The search covers 10 crystals of space group P-3m1 that contain oxygen, with a target volume per atom of 13.608 Å³ and a tolerance of 0.200 Å³. The volume per atom of one candidate at a time is calculated with SevenNet-l3i5+D3(BJ) in SevenNet 0.13.0. The candidates and their known mean atomic mass are as follows.

| candidate | mean atomic mass (u) |
|---|---|
| Mg3H4O5 | 13.1 |
| YScAl2O6 | 28.4 |
| Mg2SnO4 | 33.0 |
| Ba5Ta2Nb2O15 | 61.4 |
| La2O3 | 65.2 |
| ScGaCu2O4 | 38.2 |
| Gd2SeO2 | 85.1 |
| Y2O3 | 45.2 |
| Sc2O3 | 27.6 |
| Zr2TiO6 | 36.3 |

As a guide, earlier data on crystals of space group P-3m1 that contain oxygen show that the volume per atom is mostly larger for those whose mean atomic mass is higher.

For Ba5Ta2Nb2O15, the first candidate, the volume per atom comes out as 14.611 Å³.

This is above the target, so the next candidate has a lower mean atomic mass: Y2O3, with a mean atomic mass of 45.2 u. It gives 13.641 Å³.

This crystal therefore meets the criterion, and the search stops after two runs.